Using SevenNet-l3i5 in SevenNet, we look for the share of Al replaced by Ga that brings the density of Al3InO6 (R3) to 5.94 g/cm³, with a tolerance of 0.07 g/cm³. The available settings are limited to 0, 33.3, 66.7 and 100 %.

Our first try is at 33.3 %, which gives 5.50 g/cm³. Since the value is too low and one run shows no direction, we add a run at 0 %. It comes out at 4.98 g/cm³. Drawing a straight line through the last two results, we expect the target near 61 %. We take the closest available setting, 66.7 %, and get 5.98 g/cm³. The result falls within the tolerance, so the search is finished after three runs.